For ScAl2InN4 (I-4), the strain along [001] under uniaxial stress yielding a uniaxial stress of 2.48 GPa to within 0.20 GPa is sought. PET-OMAD-S calculations with UPET are used for this purpose. Calculations were restricted to -2.4, -1.2, +1.2 and +2.4 %.

A value of 1.27 GPa results from the initial calculation at +1.2 %. +2.4 % was tried next, because the value so far was too low and more stretching needs more tensile stress. It gave 2.58 GPa. With this value, the target of 2.48 GPa is reached within the tolerance after two runs, and the search was stopped.